Using PBEsol in VASP, we look for the biaxial strain in the (0001) plane that brings the minimum direct gap of ScIn3O6 (R3) to 2.22 eV, with a tolerance of 0.01 eV. The available settings are limited to -2.25, -1.5, -0.75 and 0 %.

We start at -0.75 % and get 2.27 eV. That is too high, and a single run doesn't tell us which way to go, so a second run is made at -1.5 %. It gives 2.31 eV. Drawing a straight line through the last two results, we expect the target near +0.19 %. We take the closest available setting, 0 %, and get 2.23 eV. That is within the tolerance, so the search ends here.